The question here is at which biaxial strain in the (100) plane the volume per atom of TiSiO4 (P2) reaches 16.12 Å³, within 0.10 Å³. Calculations with PBEsol in VASP 6.6.1 answer it. One thing to be aware of is that the setting cannot be varied freely. Runs are possible at -3, -1.5, 0, +1.5 and +3 % and at no other values.

A first run at +1.5 % gives 16.43 Å³.

The current result is too high, and stretching a crystal usually gives it more volume. Putting those two together, the next setting to try was 0 %. It gave 15.93 Å³. The search ends without a match. The target of 16.12 Å³ falls between the results for the neighbouring settings 0 % and +1.5 %, and both miss it by more than the tolerance. 0 % comes closest, with 15.93 Å³. Interpolating linearly, the target would be reached at roughly +0.6 %.